This search sought the biaxial strain in the (001) plane giving Al2GaBAs4 (P-42m) a band gap of 1.24 eV, within 0.02 eV. All runs used HSE06@PBE with GPAW. The geometries came from an earlier relaxation with PBEsol. Runs were possible only at -1.2, 0, +1.2 and +2.4 %.

At 0 %, the first run gave 1.17 eV.

Too low, but one point did not fix the direction. A second run at +2.4 % gave 0.93 eV.

A straight line through the two latest runs gave about -0.7 % for the target, so the next run was at -1.2 %, the closest available. It gave 1.24 eV.

That met the target of 1.24 eV within the tolerance, which closed the search.